The aim is to find, among 12 crystals of space group Pmm2, a crystal whose effective electron mass equals 0.287 mₑ to within 0.020 mₑ. Candidates are evaluated successively by r2SCAN calculations with VASP. The minimum direct gap of each candidate, known from earlier calculations, is listed below.

| candidate | minimum direct gap (eV) |
|---|---|
| In3As2P | 0.4 |
| Mg3AsP | 1.7 |
| In3AsP2 | 0.7 |
| Ti2SnPb3O9 | 2.5 |
| BaCaPI | 1.3 |
| ZrSn2Pb3O9 | 2.8 |
| Zr2AlAgO6 | 2.1 |
| Ba2TiPbO6 | 1.1 |
| Al4SbAsP2 | 1.0 |
| Ba2SrTi3O9 | 2.6 |
| HgPbSeS | 1.2 |
| AlAgTeS | 0.4 |

Earlier results for crystals of space group Pmm2 show that those with a larger minimum direct gap mostly also have a larger effective electron mass. This tendency guides the choice of candidates.

1. The first candidate is Ba2SrTi3O9, with a calculated effective electron mass of 0.652 mₑ.
2. The result being too high, the search proceeds to Ba2TiPbO6, whose minimum direct gap of 1.1 eV is smaller. It returns 0.288 mₑ.

With this result, the desired crystal has been found after two runs in total.